# Reaching a target volume per atom in Mo10Si3Ge3 (Fmm2) by adjusting the strain along [100] under uniaxial stress

We seek the strain along [100] under uniaxial stress at which Mo10Si3Ge3 (Fmm2) has a volume per atom of 14.75 Å³, to within 0.01 Å³. The answer comes from PET-OMat-S calculations run in UPET 0.3.1. Runs can be carried out at -3.6, -2.4, -1.2 and 0 %, and at no other setting.

At 0 %, the first calculation gives 14.86 Å³. The value so far is too high. It is known that stretching a crystal usually gives it more volume. The next run therefore uses -2.4 %, which gives 14.66 Å³. A linear estimate based on the two most recent runs gives about -1.3 %. The nearest setting available is -1.2 %, and the result there is 14.75 Å³. This lies within the tolerance of the target, and the search ends.